Which of 11 crystals of space group R3m that contain antimony has a density of 4.50 g/cm³, within 0.09 g/cm³? To find out, I calculated the density of the candidates one at a time with PET-OMat-S+D3(BJ) in UPET. The known values of mean atomic mass for the candidates are these:

```
candidate	mean atomic mass (u)
AlGaSbAs	73.35
BiSb7Te12	129.62
BiSb3Te4Se2	124.26
Al4GaSb5	78.65
Al7Sb3As4	60.99
Ga7Sb3As4	82.36
In7Sb3As4	104.91
BiSb3Te3Se3	119.40
TaMo2SbO11	44.71
BiSbTe2S	123.60
Al3Ga2SbAs4	64.18
```

Among crystals of space group R3m that contain antimony, a higher mean atomic mass has mostly gone together with a higher density in earlier results, and this guided the search.

The search began with BiSbTe2S, which gave 6.87 g/cm³. To bring the value down, the next crystal needed a lower mean atomic mass. I took Al7Sb3As4, with 60.99 u, and the result was 3.99 g/cm³. A straight line through the last two results puts the target at a mean atomic mass of about 72.08 u. Of the candidates left, AlGaSbAs comes nearest, at 73.35 u, and it gave 4.67 g/cm³. From a linear estimate through the last two results, a mean atomic mass of about 70.26 u would be needed. The nearest candidate left was Al3Ga2SbAs4, at 64.18 u, giving 4.43 g/cm³. This is the crystal I was looking for, so the search ends here.